Using PET-OMAD-S calculations in UPET, one crystal at a time, we look among 15 crystals that contain nickel for a bulk modulus of 170.90 GPa, within 4.00 GPa.

We start from what earlier calculations have already established, namely the volume per atom of each candidate, given in the table that follows.

```
candidate	structure	volume per atom (Å³)
AlGaNi2	Heusler	11.78
Al3Ni5	Cmmm	11.32
ScNi2Sn	Heusler	14.70
MgNiBi	half-Heusler	19.67
ZnNiCu2	P4/mmm	11.40
YNi2	cubic Laves	14.71
Al3NiIrRu	P4mm	12.77
ZrHfNi4Si4	Cmmm	13.34
ZrNiSi	Pnma	14.59
Al2NiOs	P4/mmm	12.64
BeNi	CsCl type	8.63
NiCuSb2	P-3m1	17.90
HfAlNi2	Heusler	13.67
Sc4Ni3PdSb4	P-43m	18.97
Al3Ni2	P-3m1	13.50
```

Earlier results for crystals that contain nickel show that volume per atom and bulk modulus mostly move in opposite directions, so that a larger volume per atom tends to go with a smaller value of bulk modulus. We use this to guide the choice among the candidates.

Beginning with Al3NiIrRu, we find 194.21 GPa. Since the result is too high, we choose ScNi2Sn, whose volume per atom of 14.70 Å³ is larger. The calculation gives 133.49 GPa. A straight line through the last two results puts the target at a volume per atom of about 13.51 Å³. Of the candidates left, Al3Ni2 comes nearest with 13.50 Å³, and it gives 131.75 GPa. Contrary to our rule of thumb, Al3Ni2 takes us further from the target. Clearly the volume per atom does not decide everything, and the search goes on. We are below the target and therefore move to a smaller volume per atom. For ZrHfNi4Si4, at 13.34 Å³, we find 171.57 GPa. We have therefore found the crystal we were looking for, after four runs in total.